Screening crystals that contain potassium for a target mean nearest-neighbour distance

This search looks for a crystal with a mean nearest-neighbour distance of 1.773 Å, within 0.030 Å, among 16 crystals that contain potassium. Each candidate is calculated separately with MACE-MPA-0 as implemented in MACE 0.3.16.

The table below gives the known mean atomic mass of every candidate.

```
candidate,structure,mean atomic mass (u)
RbKSn2O3,R-3m,58.57
KYHf2O6,P4/mmm,58.10
K2Ta2P3Cl3,Amm2,63.94
KLaMg2O4,P4/mmm,36.33
K2HfSb2S6,P-3,62.96
K2MnS2,Ibam,39.45
KTe2O6,Fd-3m,43.37
KCdI3,cubic perovskite,106.44
KNa2AuO2,Pnnm,52.34
KHf2AlO6,Fm-3m,51.91
K2TiSb2S6,P-3,51.09
K4ZnAsP,R3m,46.81
KZrTiSnO6,Cm,39.29
K2TaNbO6,R-3m,44.80
KP2HO6,R32,19.80
KSc2TaO6,P4mm,40.60
```

The selection relies on a trend seen in earlier results for crystals that contain potassium: a higher mean atomic mass mostly accompanies a larger mean nearest-neighbour distance. Starting with K2MnS2, the calculated mean nearest-neighbour distance is 2.746 Å. The result is too high. The next candidate therefore has a lower mean atomic mass: KP2HO6, at 19.80 u, which gives 1.786 Å. The result agrees with the target of 1.773 Å within the tolerance, and this crystal is therefore the one that was sought.